Among 12 crystals of space group P3m1, one with an effective hole mass of 0.24 mₑ, within 0.03 mₑ, was sought by calculating candidates in sequence with VASP and PBE.

The minimum direct gap of each candidate is known from earlier calculations and is listed in the following table.

| candidate | minimum direct gap (eV) |
|---|---|
| Mg6SeS5 | 2.692 |
| LiYSO | 2.625 |
| Zn6SeS5 | 1.470 |
| Pb4Te2SeS | 1.004 |
| ZnCd2TeSe2 | 0.484 |
| Zn3CdS4 | 1.503 |
| Mg2Cd2TeSe3 | 0.925 |
| Al7BN8 | 3.915 |
| YAl2InN4 | 1.402 |
| Y5GaN6 | 0.883 |
| Cd3PbSeS3 | 1.047 |
| SrLiLaSn3O9 | 1.123 |

For crystals of space group P3m1, earlier results indicate that the effective hole mass is mostly larger where the minimum direct gap is larger. I chose the candidates accordingly.

I began with Mg2Cd2TeSe3, which gave 0.42 mₑ. With the result too high, a smaller minimum direct gap was called for, and ZnCd2TeSe2 (0.484 eV) came next, giving 0.15 mₑ. I estimated the required minimum direct gap at about 0.631 eV with a straight line through the last two points. Y5GaN6, at 0.883 eV, was the closest match left and gave 0.29 mₑ. The results and the search rule place the wanted crystal at a minimum direct gap between 0.484 eV and 0.883 eV. Because no untried candidate lies in that range, the search ends here after three runs. Of the crystals computed, Y5GaN6 came nearest, at 0.29 mₑ.